The task is to find which of 10 films that contain cadmium has a band gap of 0.55 eV, within 0.09 eV. For this, the band gap of one candidate after another is calculated with PBEsol, using the unnamed code.

Earlier calculations have provided the mean nearest-neighbour distance of all candidates. They are collected in the following table.

| candidate | crystal structure | film | mean nearest-neighbour distance (Å) |
|---|---|---|---|
| Mg2Cd2HgTeSe4(100) | C2 | 4.8 Å | 2.528 |
| GaCdSbSe(11-20) | R3m | 19.4 Å | 2.541 |
| Mg2CdSe3(010) | Cc | 6.3 Å | 2.530 |
| CdTe(10-10) | P3_121 | 13.1 Å | 2.750 |
| Cd2TeSe(110) | – | 8 Å, Te at the surface | 2.778 |
| MgCd3Te4(11-20) | R3m | 11.5 Å | 2.766 |
| Be2CdHgS4(11-20) | P3m1 | 3.7 Å | 2.170 |
| ZnCd3Ge4N8(010) | – | 14 Å, Zn at the surface | 1.915 |
| Cd3Ag5Au(110) | – | 12 Å, Cd at the surface | 2.864 |
| CdGeAsP(11-20) | R3m | 8.1 Å | 2.407 |

Earlier results for films that contain cadmium show that those with a larger mean nearest-neighbour distance mostly have a smaller band gap. This is used to guide the choice of the next candidate. The first candidate is Be2CdHgS4(11-20), for which a band gap of 2.40 eV is obtained. This result is too high, so a crystal with a larger mean nearest-neighbour distance is chosen next: Cd2TeSe(110), whose mean nearest-neighbour distance is 2.778 Å. It gives 0.00 eV. A straight line through the last two results puts the target at a mean nearest-neighbour distance of about 2.639 Å. Of the remaining candidates, GaCdSbSe(11-20) comes nearest, with 2.541 Å, and gives 0.66 eV. The value is too high. The next candidate is therefore CdTe(10-10), whose mean nearest-neighbour distance of 2.750 Å is larger, and 0.57 eV is found for it. Since the result is close enough to the target, 0.55 eV, this crystal is taken as the answer.